For TiSn3Se8 (P2/m), the biaxial strain in the (100) plane was sought at which the mean nearest-neighbour distance equalled 2.661 Å to within 0.001 Å. The runs used PBE+D3(BJ) in VASP. The set of settings at which runs could be made was restricted to 0, +0.75, +1.5 and +2.25 %.

A first calculation was made at 0 %. The result was 2.645 Å.

Because stretching a crystal usually moves its atoms apart, a result that was too low indicated which side to search next. The workflow ran +0.75 % and obtained 2.651 Å.

A linear estimate from the last two runs put the target at about +2.00 %, so the next run was made at the nearest available setting, +2.25 %. It gave 2.661 Å.

With the result within the tolerance around the target of 2.661 Å, the search was complete after three runs.